Take ScNi2 (cubic Laves). Which pressure gives it a density of 6.97 g/cm³, to within 0.02 g/cm³? We'll find out by running AM05 in SIESTA 5.4.2. Runs are possible at 0, 2.5, 5 and 10 GPa. That's the full list.

Let's begin at 5 GPa. We get 7.06 g/cm³. Right now we are too high. Here is the physics: pressure raises the density. That points to 0 GPa. The result is 6.86 g/cm³.

A linear estimate from the last two runs says about 2.7 GPa. Closest available is 2.5 GPa. It gives 6.96 g/cm³. That is close enough to 6.97 g/cm³. The search is done after three runs.